Finding a crystal with a chosen formation energy among crystals that contain gold

Among 9 crystals that contain gold, we want one whose formation energy comes to -0.1266 eV/atom, within 0.0200 eV/atom. The calculations use PBEsol in CP2K, one candidate at a time.

Before we start, the table shows the known mean atomic mass of every candidate.

| candidate | mean atomic mass (u) |
|---|---|
| AuSn (CsCl type) | 157.84 |
| Au3PTe4 (I-42m) | 141.54 |
| AgAu2 (I4/mmm) | 167.27 |
| NiAu3Sn4 (Pmma) | 140.56 |
| LiAl2AuPd4 (R-3m) | 85.44 |
| In2AuPd2 (P3m1) | 127.89 |
| AgAu2Sn3 (P-3m1) | 142.99 |
| K2Au3 (Immm) | 133.82 |
| Ta2Au2P3Cl3 (Amm2) | 95.51 |

We can use a trend seen in earlier results for crystals that contain gold. Those with a higher mean atomic mass mostly have a higher formation energy, which tells us where to look. Our first candidate, AuSn, gives -0.0305 eV/atom. That is too high, so next we try a crystal with a lower mean atomic mass: AgAu2Sn3, whose mean atomic mass is 142.99 u. It gives -0.1143 eV/atom. We have found our crystal, so the search is finished.